Search over 13 crystals that contain gallium for a maximum zone-centre phonon frequency without LO shift of 665.12 cm⁻¹ within 20.00 cm⁻¹. Method: MACE-MPA-0+D3(BJ) in MACE 0.3.16, one candidate per run. Each candidate's mean atomic mass is known beforehand and given below.

```
candidate           mean atomic mass (u)
Mg2Al3GaO8 (Cm)                       23
Al2GaInSb4 (P-42m)                    91
Y3GaO6 (R3)                           43
Ga3In3TeSe5 (Cm)                      90
GaAlN2 (P-4m2)                        31
AlGa3In2N6 (Cm)                       46
GaIn3Se3S (P3m1)                      85
GaSb (wurtzite)                       96
Al2GaInO6 (P-6m2)                     33
Na3GaO3 (C2/m)                        27
LuGaO3 (R32)                          59
Al3Ga3P5N (Cm)                        38
NbGaO4 (P-4m2)                        38
```

For crystals that contain gallium, earlier results link a higher mean atomic mass mostly to a lower maximum zone-centre phonon frequency without LO shift. The next candidate is picked accordingly. The first candidate is Ga3In3TeSe5, with a maximum zone-centre phonon frequency without LO shift of 253.84 cm⁻¹. Too low, hence NbGaO4, with mean atomic mass 38 u, which is lower. It gives 673.17 cm⁻¹. This crystal is therefore the answer, found after two runs.